The question here is which of 10 point defects in crystals that contain mercury reaches a change in volume per atom of -1.981 %, within 0.300 %. Candidates are calculated one after the other with LDA, using Quantum ESPRESSO 7.5. For each candidate, the distance to the site's neighbours is already known from previous calculations. These values are listed below.

\begin{tabular}{lrrr}
\hline
candidate & crystal structure & defect & mean distance to neighbours (Å) \\
\hline
HgS & zinc blende & 12.5\% Pb & 2.730 \\
CdHg2Te3 & C222 & Zn-doped, cell of 24 atoms & 2.629 \\
Hg4TeSe2S & Amm2 & 12.5\% Cu & 2.416 \\
ZnHgS2 & P3m1 & 12.5\% Sb & 2.611 \\
Cd3HgTe2Se2 & Pmm2 & 25\% As, −1\% biaxial strain in the (001) plane & 2.558 \\
LiHg3 & P6\_3/mmc & Ag-doped, cell of 24 atoms & 3.016 \\
HgCdTe2 & R3m & 25\% In & 2.837 \\
HgPbTeS & R3m & Zn-doped, cell of 32 atoms & 2.618 \\
InHgPSe & R3m & 25\% Ga & 2.409 \\
Hg6TeSe3S2 & P3m1 & Br-doped, cell of 48 atoms & 2.916 \\
\hline
\end{tabular}

For point defects in crystals that contain mercury, the distance to the site's neighbours and the change in volume per atom have mostly risen together in earlier results. Those with a larger distance to the site's neighbours tend to have a larger change in volume per atom, and this guides the choice.

First, HgCdTe2 with 25% In is calculated. Its change in volume per atom is 2.102 %. To bring the result down, the search picks a crystal with a smaller distance to the site's neighbours: Cd3HgTe2Se2 with 25% As (2.558 Å). It gives -2.045 %. At -2.045 %, the value for Cd3HgTe2Se2 with 25% As is close enough to -1.981 %, and the search stops after two runs.